### Finding the biaxial strain in the (001) plane that gives PtS (P4_2/mmc) the right minimum direct gap

Calculations with PBEsol in FLEUR MaX-R8.1 are used to track down the biaxial strain in the (001) plane at which the minimum direct gap of PtS (P4_2/mmc) comes to 0.314 eV, allowing a margin of 0.010 eV. All values refer to crystal structures that were relaxed beforehand with r2SCAN. Because runs can only be performed at -4.5, -3, -1.5 and 0 %, the question comes down to choosing among these settings.

At 0 %, the opening run comes out at 0.421 eV. The search began at the edge of the range, where the result turned out too high. That narrowed the options to settings on one side only, and the following run, with -1.5 %, gives 0.379 eV. On a linear estimate, the target lies at about -3.8 %. The nearest setting that can be used is -4.5 %, and it gives 0.220 eV. A linear estimate from the last two runs points to roughly -2.7 %, so the next run uses the nearest available setting, -3 %, and yields 0.313 eV. With that, the target of 0.314 eV is met within the tolerance, and four runs turned out to be enough.